This entry records the search for a crystal, among 16 crystals of space group I-4m2, with an elastic constant C12 of 133 GPa, within 4 GPa. The elastic constant C12 is calculated with PET-OMat-S+D3(BJ) in UPET, one candidate at a time. Previous calculations give the following values of the volume per atom for the candidates.

```
candidate	volume per atom (Å³)
ZnHg2S3	23.6
ZnHg2Te3	32.7
GaIn2As3	26.6
MgCd4TeS4	26.3
NbGaO4	12.6
ZnCd2Te3	32.4
GaIn2As2P	25.7
Al2InAs2N	19.0
MgZn2Te2Se	27.7
Al5As2P3	21.2
AlGa2SbAs2	24.8
ZnHg2Se3	27.1
In2BAs2P	22.0
GaIn2P3	23.7
Al2InSbAs2	26.7
NbAlO4	11.7
```

Previous results for crystals of space group I-4m2 suggest that the elastic constant C12 is mostly lower when the volume per atom is larger, and the candidates are chosen accordingly.

For the first candidate, ZnHg2Se3, the calculation yields 29 GPa. With the value too low, NbGaO4 is chosen next for its smaller volume per atom of 12.6 Å³. The calculation returns 135 GPa. The deviation from the target is within the tolerance, which identifies this crystal as the one sought.